# Searching crystals that contain molybdenum for a target minimum direct gap

Using PBEsol in Quantum ESPRESSO, we look through 11 crystals that contain molybdenum one by one for a minimum direct gap of 0.98 eV, within 0.03 eV. Structures were not relaxed in these runs but taken from a prior relaxation with PBE+D3(BJ). We already have the mean atomic mass for all the candidates. It is given in the table below.

| candidate | structure | mean atomic mass (u) |
|---|---|---|
| MoS2 | P6_3/mmc | 53.4 |
| MoO3 | Ama2 | 36.0 |
| Mo2Te3Se | P3m1 | 108.9 |
| WMoTeS3 | P3m1 | 83.9 |
| WMoSe2S2 | P-6m2 | 83.6 |
| Mo4Se3S5 | P3m1 | 65.1 |
| Mo2Se3S | P3m1 | 76.8 |
| WMo3S8 | P-6m2 | 60.7 |
| Mo4Te2Se3S3 | Pm | 81.0 |
| WMoS4 | P-6m2 | 68.0 |
| WMoO4 | P-6m2 | 57.3 |

The choice is guided by earlier results for crystals that contain molybdenum, in which candidates with a higher mean atomic mass mostly have a smaller minimum direct gap.

The first candidate is MoO3, and its minimum direct gap comes out as 3.05 eV.

The result is too high. Choosing a higher mean atomic mass, we take Mo2Te3Se, whose mean atomic mass is 108.9 u, and get 0.91 eV.

Too low, then, so we look for a lower mean atomic mass and pick WMoTeS3 (83.9 u). The result is 0.84 eV.

The result for WMoTeS3 has moved away from the target, against the rule of thumb, so the mean atomic mass is clearly not all that counts. The search continues. Since the value is too low, a crystal with a lower mean atomic mass comes next. That is Mo4Te2Se3S3, at 81.0 u, and it yields 0.96 eV.

The calculation for Mo4Te2Se3S3 gives 0.96 eV, which meets the target, so the search ends here after four runs.